Search among crystals that contain niobium by density

Which of 13 crystals that contain niobium has a density of 5.42 g/cm³, within 0.20 g/cm³, is determined by calculating the density for one candidate at a time with PBE in GPAW. The mean atomic mass is already known for each candidate and is listed below.

```
candidate       structure  mean atomic mass (u)
NbW                P2_1/m                 138.4
Nb3Mn3Al2             R3m                  62.2
NbAlNiCu             P4mm                  60.5
NbAg                 Pmma                 100.4
Ti2TaNbN4            P2/m                  53.2
Zr2HfNbS8            C222                  59.2
Ta2Nb2Al10CuAg     I4/mmm                  61.8
Ba2ZrNbO6          P4/mmm                  55.5
YNbO4                P2_1                  41.0
Nb2C            CdI2 type                  65.9
K2NbSbO6            Fm-3m                  38.9
NbGe2              P6_222                  79.4
NbP              P6_3/mmc                  61.9
```

A trend is known from earlier results for crystals that contain niobium: a higher mean atomic mass mostly goes with a higher density. It is applied here to guide the choice. A value of 8.04 g/cm³ is calculated for the first candidate, NbGe2. A lower mean atomic mass is sought because the last value is too high. The candidate Ba2ZrNbO6 (55.5 u) is taken and gives 6.34 g/cm³. The last two results, joined by a straight line, point to a mean atomic mass of about 42.6 u. The candidate YNbO4, with 41.0 u, lies closest and gives 5.58 g/cm³. This crystal is therefore the one sought, and the search ends after three runs.